This section determines which biaxial strain in the (001) plane brings the mean nearest-neighbour distance of Ti2Pt2SiGe (P-4m2) to 2.5760 Å within 0.0008 Å, using PET-OMat-S in UPET 0.3.1. Calculations are available only at -0.75, 0, +0.75 and +1.5 %.

The first run, at 0 %, gives 2.5640 Å.

So far the value is too low. It is known that stretching a crystal usually moves its atoms apart. The next run accordingly used +1.5 % and obtained 2.5755 Å.

The value falls within the tolerance, which ends the search after two runs.